At which isotropic strain does the shortest interatomic distance of Sn (diamond) come to 2.91 Å, within 0.01 Å? This is answered by PBE calculations carried out in the unnamed plane-wave code. The settings available for runs are limited to -5.14, -1.86, -0.31, 0 and +1.21 %.

At 0 %, a value of 2.88 Å is obtained. It is known that stretching the lattice lengthens the bonds. With the current value too low, +1.21 % was therefore chosen next, and 2.92 Å was obtained.

With this, 2.91 Å is matched within the tolerance after two runs, and the search is closed. Interpolating between the runs, a value of exactly 2.91 Å is expected at about +0.908 %.